Which of 13 crystals of space group Cmme has a formation energy of −1.64 eV/atom, within 0.06 eV/atom? I worked through them one at a time with PET-OMAD-S calculations in UPET 0.3.1.

Here is the mean nearest-neighbour distance for each candidate, taken from earlier calculations:

```
candidate	mean nearest-neighbour distance (Å)
TaWSi4	2.63
NbMoSi4	2.62
HfMoSi4	2.62
YSc2AlN4	2.20
Mg3AsP	2.60
NbW	2.74
NbWSi4	2.63
Hf4CN2	2.23
Mg3SbP	2.62
TaW	2.74
Sc2GeTe4	2.89
ZrMoSi4	2.61
WMo	2.72
```

I chose the next candidate using a trend from earlier results: for crystals of space group Cmme, a larger mean nearest-neighbour distance mostly means a higher formation energy.

I started with WMo, which gives 0.00 eV/atom. Since the value is too high, the next choice is YSc2AlN4, whose mean nearest-neighbour distance is smaller at 2.20 Å. The result is −1.66 eV/atom. So YSc2AlN4, at −1.66 eV/atom, meets the target of −1.64 eV/atom after two runs.